### Tuning the lattice parameter b of Co5Ir (Amm2) by pressure

The aim was to find the pressure at which the lattice parameter b of Co5Ir (Amm2) reached 2.5708 Å, within 0.0010 Å. This was done with PBE calculations in VASP. Runs could be performed only at 0, 1.5, 3 and 6 GPa.

The first value obtained, at 0 GPa, was 2.5768 Å. Because pressure usually shortens the lattice parameters, and the value obtained so far was too high, the appropriate next setting was 3 GPa. It gave 2.5667 Å. Drawing a straight line through the last two results placed the target near 1.8 GPa. The closest setting available was 1.5 GPa, and it gave 2.5714 Å. Since this fell within the tolerance, the search stopped after three runs.